Of 8 crystals that contain sulfur, which reaches a volume per atom of 18.51 Å³ (tolerance 0.20 Å³)? Each candidate is calculated in turn with SevenNet-l3i5 in SevenNet. Known in advance for all candidates: the mean atomic mass.

```
candidate  structure  mean atomic mass (u)
HfSO5           Pnma                  41.5
Zr3HfS8        P-4m2                  59.1
CuAgGeS3          Cm                  56.7
ZnCu2SiS4     Pmn2_1                  43.6
Bi4S3O3         P2/m                  98.0
NbCu3Se3S        R3m                  69.1
K2NaSbS4       I-42m                  43.9
NaTiS2          R-3m                  33.7
```

Among crystals that contain sulfur, those with a higher mean atomic mass have mostly had a larger volume per atom in earlier results. The choice follows this trend. Starting with HfSO5, the volume per atom comes out as 16.05 Å³. A higher mean atomic mass should raise the result. Candidate CuAgGeS3 (56.7 u) gives 20.75 Å³. A straight line through the last two results puts the target at a mean atomic mass of about 49.5 u. Nearest among those left: K2NaSbS4 (43.9 u), giving 28.15 Å³. K2NaSbS4 does not follow the rule of thumb: its result is further from the target. Other factors besides the mean atomic mass play a part. Since the value is above the target, ZnCu2SiS4 follows, with its lower mean atomic mass of 43.6 u. It gives 18.34 Å³. This crystal meets the target within tolerance, found after four runs. End of search.